This search looks for the biaxial strain in its plane at which ZrPI (single layer) reaches a film height of 3.136 Å, within 0.006 Å. I ran the calculations with PET-MAD-S 1.6 in UPET 0.3.1. The available settings are limited to 0, +1, +2 and +3 %, and I have no runs at any other value.

I started at 0 % and obtained 3.179 Å.

Because the first result was too high at the extreme setting, only one side of the range is left to search. I took +2 % next and obtained 3.099 Å.

From a straight line through the last two runs I expected the target near +1.1 %. The run at +1 %, the nearest setting, gave 3.139 Å.

The result lies within the tolerance of the target, so no further runs are needed.